There are 12 crystals that contain silicon to choose from, and the target is an effective electron mass of 0.344 mₑ, within 0.020 mₑ. Each candidate gets its own GLLB-SC calculation in GPAW. The structures themselves come from an earlier relaxation with PBEsol. As a starting point, here is the band gap of each candidate from earlier calculations.

```
candidate,structure,band gap (eV)
Si4GeSn,C222_1,0.767
KAlSiO4,P31c,8.634
Hf2Si3GeN8,Pm,3.997
HfSi3GeSnN8,Pm,3.536
Si5PbC6,Cm,1.517
Tl2SiF6,Fm-3m,8.090
Si2P2S,Cmc2_1,2.267
ZrSi4GeN8,Pm,4.540
Si3Ge2SnN8,Pm,4.277
Si2SnO6,C222,6.399
TiSiC2,R3m,2.348
Si3GeSn2,I-4m2,0.575
```

A useful pattern holds for crystals that contain silicon in earlier results: a larger band gap mostly comes with a larger effective electron mass.

1. To begin, Hf2Si3GeN8 is calculated. Its effective electron mass is 0.523 mₑ.
2. Too high, then. Next is Si5PbC6, whose band gap of 1.517 eV is smaller, and it yields 0.333 mₑ.

This is the crystal the search was looking for, found after two runs.